We want to find the biaxial strain in the (001) plane at which Fe6SiGe (P4/mmm) has a volume per atom of 11.287 Å³, give or take 0.004 Å³. To get there we run PBEsol calculations in VASP. Keep in mind that runs are possible only at -2, -1, 0, +1 and +2 %, and at no other setting.

The first run is at +2 %, and it gives 11.293 Å³. The value so far is too high. We know that stretching a crystal usually gives it more volume, so the next setting should be on the side this points to. That is +1 %, and it gives 11.284 Å³. Close enough, so no further runs are needed.